**The Poisson's ratio of GaN (wurtzite) as a function of pressure**

At which pressure does the Poisson's ratio of GaN (wurtzite) come to 0.2972, within 0.0020? I answered this with PBEsol calculations in Quantum ESPRESSO. Runs can be done at 0, 3, 6, 9 and 12 GPa and at no other setting.

I started at 0 GPa, which gave 0.2631.

Starting from the extreme setting gave a result below the target, so there was only one direction left to go. I moved to 6 GPa, and the result was 0.2868.

A straight line through the last two runs reaches the target at about 8.6 GPa. The nearest setting available is 9 GPa, and it gave 0.2969.

Since this lies within the tolerance, no further runs were needed. The search took three runs in total.